### Ionisation energy among films with (100) faces

This entry searches 14 films with (100) faces for an ionisation energy of 6.077 eV, allowing a deviation of 0.070 eV. Each candidate is calculated separately with PBEsol in GPAW. For each of the candidates, the mean nearest-neighbour distance is already known from previous calculations and is shown below.

\begin{tabular}{lrrr}
\hline
candidate & crystal structure & film & mean nearest-neighbour distance (Å) \\
\hline
VSbTe4(100) & Pmn2\_1 & 3.6 Å & 2.5310 \\
AlFeF5(100) & Immm & 3.6 Å & 1.7967 \\
ZnCd2SeS2(100) & I-4m2 & 4.1 Å & 2.3691 \\
TeSe5(100) & C2 & 21.1 Å & 2.4605 \\
Ga5SbAs4(100) & Imm2 & 6.1 Å & 2.4768 \\
SiO2(100) & rutile & 10.5 Å & 1.7495 \\
KLaTiO4(100) & P4/nmm & 7.6 Å & 2.0889 \\
CdPbSe2(100) & Pmn2\_1 & 6.1 Å & 2.6379 \\
MgGe3SnO8(100) & – & 10 Å, Sn at the surface & 1.9097 \\
BaHfTe3(100) & Pnma & 16.1 Å & 2.9012 \\
Nb2SeCO2(100) & P2\_1 & 10.9 Å & 2.0179 \\
NaAlSi(100) & P4/nmm & 8.2 Å & 2.6909 \\
Si5C(100) & Imm2 & 3.5 Å & 1.9613 \\
MgCd2S3(100) & Pmn2\_1 & 6.1 Å & 2.4310 \\
\hline
\end{tabular}

For films with (100) faces, previous results indicate that the ionisation energy is mostly lower where the mean nearest-neighbour distance is larger. The choice of the next candidate is based on this trend.

Si5C(100) is calculated first and gives 5.211 eV. A smaller mean nearest-neighbour distance is called for, as the last value was too low. For SiO2(100), with a mean nearest-neighbour distance of 1.7495 Å, the calculation gives 8.603 eV. A straight line through the preceding two results points to a mean nearest-neighbour distance of about 1.9072 Å. The candidate nearest this value is MgGe3SnO8(100) (1.9097 Å), for which 6.122 eV is obtained. The search thus ends with this crystal, whose value matches the target of 6.077 eV within the tolerance.